There are 14 crystals of space group Cm that contain arsenic to choose from. We want one whose lattice parameter b is 3.8955 Å, to within 0.0200 Å. The lattice parameter b is calculated for each candidate in turn, with the unnamed code at the LDA level. The table below gives the known mean atomic mass of each candidate.

\begin{tabular}{lr}
\hline
candidate & mean atomic mass (u) \\
\hline
AlGa2InBi3As & 122.89 \\
Ga6As3P2N & 59.92 \\
Ga3B3Sb5As & 77.11 \\
Al6As3P2N & 38.55 \\
AlGa3B2Sb5As & 78.46 \\
GaAlAs2 & 61.64 \\
Al2Ga3BSb5As & 79.81 \\
Al5GaAs3P2N & 42.11 \\
AlGa5As3P2N & 56.36 \\
AlGa2InAsP3 & 56.14 \\
AlGa2InSb3As & 90.18 \\
Al3Ga3Sb5As & 81.15 \\
Al4Ga2As3P2N & 45.67 \\
Nb4AsP3 & 67.43 \\
\hline
\end{tabular}

Among crystals of space group Cm that contain arsenic, a higher mean atomic mass mostly goes with a larger lattice parameter b. This comes from earlier results. It helps us pick the next candidate.

First up is Al2Ga3BSb5As, with a lattice parameter b of 4.1298 Å.

This is too high. So we pick a crystal with a lower mean atomic mass: Ga6As3P2N, at 59.92 u. It gives 3.7745 Å.

A straight line through the last two results puts the target at a mean atomic mass of about 66.69 u. Of the remaining candidates, Nb4AsP3 comes nearest (67.43 u). It gives 3.3173 Å.

Nb4AsP3 went the wrong way. The mean atomic mass alone does not decide the outcome. Since the value is too low, we look for a higher mean atomic mass. AlGa3B2Sb5As has 78.46 u. It gives 4.0125 Å.

Drawing a straight line through the last two results gives a mean atomic mass of about 76.60 u. We pick Ga3B3Sb5As, whose mean atomic mass of 77.11 u is closest. It gives 3.9089 Å.

This is the crystal the search was after. It took five runs to find it.